**Finding the biaxial strain in the (0001) plane that gives Ga3InP4 (R3m) the wanted volume per atom**

This entry tracks the search for the biaxial strain in the (0001) plane that brings the volume per atom of Ga3InP4 (R3m) to 20.5 Å³, within 0.1 Å³, using PET-OMAD-S calculations in UPET. Runs exist for -3, -1.5, 0, +1.5 and +3 % and for no other settings.

A first calculation at 0 % comes out at 21.4 Å³.

The value so far is too high. Since stretching a crystal usually gives it more volume, the next setting to try is -1.5 %, which gives 20.9 Å³.

The last two points, joined by a straight line, hit the target at about -2.7 %. At -3 %, the nearest setting on offer, the result is 20.5 Å³.

That counts as a match for the target, and the search ends here after three runs.